## Locating the biaxial strain in the (010) plane that yields the required band gap in ZrTi2Pb3O9 (Pmm2)

The band gap of ZrTi2Pb3O9 (Pmm2) is calculated at several values of biaxial strain in the (010) plane with PBEsol in GPAW 26.7.0, until it reaches 1.870 eV to within 0.020 eV. Runs can be carried out at -4.5, -3, -1.5 and 0 %, and nowhere in between.

Starting at 0 %, the result is 2.015 eV. A value above the target from the first run, taken at an end of the range, leaves only one direction open. Next in that direction is -3 %, with a result of 1.917 eV. On a linear estimate from the two latest runs, the target lies near -4.4 %. The nearest setting is -4.5 %, giving 1.841 eV. The target of 1.870 eV falls between the results of two adjacent settings, -4.5 % and -3 %, and no available setting lies between these. Neither result is within the tolerance. The best available is -4.5 %, giving 1.841 eV, and a straight-line estimate places the target near -3.9 %.